Using revPBE in FLEUR, I searched for the biaxial strain in the (0001) plane at which VMn4Cr2W (R-3m) has a density of states near the Fermi level of 1.36 states/eV per atom, within 0.01 states/eV per atom. Structures came from an earlier relaxation with PBEsol. Runs were only possible at 0, +0.75, +1.5 and +2.25 %, so the answer is limited to those points.

A first run at 0 % yields 1.28 states/eV per atom. With the first run at the end of the range already too low, the search could only move one way. Running +0.75 % gave 1.31 states/eV per atom.

From a linear estimate through the last two runs, the target should be near +2.00 %. The closest available setting, +2.25 %, gives 1.36 states/eV per atom. That matches 1.36 states/eV per atom within tolerance, so the search is done.